In this protocol the maximum zone-centre phonon frequency without LO shift of 16 crystals that contain silicon is calculated one crystal after the other with PET-OMat-S in UPET until one of them reaches 575.0 cm⁻¹ within 20.0 cm⁻¹.

The following table lists the mean nearest-neighbour distance of each candidate, as known from earlier calculations.

\begin{tabular}{lr}
\hline
candidate & mean nearest-neighbour distance (Å) \\
\hline
ZrWSi4 (Amm2) & 2.570 \\
Ti2Ta2Si3Ge (Pm) & 2.667 \\
AgPdSi2 (Cmcm) & 2.531 \\
MgTa11Si8 (P4/m) & 2.544 \\
CoNiSi2 (P4/mmm) & 2.414 \\
Si3Sb4 (P-43m) & 2.651 \\
ZnSiSb2 (R3m) & 2.618 \\
MgIn2Si2 (P4mm) & 2.714 \\
MgSiN2 (R3m) & 1.796 \\
Si3Ge8C (Pm) & 2.294 \\
Hf6TaSi7 (C2/m) & 2.644 \\
Cr3SiO8 (Pmmm) & 1.863 \\
Ti3Pt3SiGe2 (P3m1) & 2.561 \\
HfNiSi4 (R-3m) & 2.394 \\
Pd5PtSiGe2 (Pm) & 2.504 \\
OsSi (P2\_13) & 2.372 \\
\hline
\end{tabular}

Earlier results for crystals that contain silicon show that those with a larger mean nearest-neighbour distance mostly have a lower maximum zone-centre phonon frequency without LO shift, and this guides the choice of the next candidate.

1. The calculation for Pd5PtSiGe2, the first candidate, yields 322.6 cm⁻¹.
2. The result is below the target, so we continue with OsSi, a candidate with a smaller mean nearest-neighbour distance (2.372 Å), and obtain 468.8 cm⁻¹.
3. By a straight line through the last two results, the target lies near a mean nearest-neighbour distance of 2.276 Å. Si3Ge8C comes closest among the rest (2.294 Å) and gives 574.0 cm⁻¹.

The crystal therefore matches the target within the tolerance and is the one the search was looking for.